### Searching crystals that contain gallium for a given band gap

The aim is to find, among 8 crystals that contain gallium, a crystal whose band gap is 1.40 eV to within 0.06 eV. Candidates were calculated one after another using PBE in Quantum ESPRESSO 7.5.

The mean atomic mass is available for all candidates and is tabulated here.

| candidate | structure | mean atomic mass (u) |
|---|---|---|
| Al5GaAsP5 | Pmm2 | 36 |
| AlGa3In3Sb7 | R3m | 102 |
| GaAlN2 | I-42d | 31 |
| NbGa2 | P6/mmm | 77 |
| Ga4TeSeS2 | Pm | 69 |
| Sc2GaSbTe5Se | Pm | 100 |
| Al2Ga3AsP4 | Imm2 | 46 |
| Ga2In2SbP3 | Amm2 | 73 |

Within crystals that contain gallium, the mean atomic mass and the band gap have mostly moved in opposite directions in earlier results, those with a higher mean atomic mass having a smaller band gap. The next candidate is chosen accordingly.

1. Starting with NbGa2, the result is 0.00 eV.
2. The value lies below the target. Al5GaAsP5, whose mean atomic mass is lower at 36 u, is therefore calculated next and gives 1.45 eV.

This is the crystal that was looked for, and the search concludes after two runs.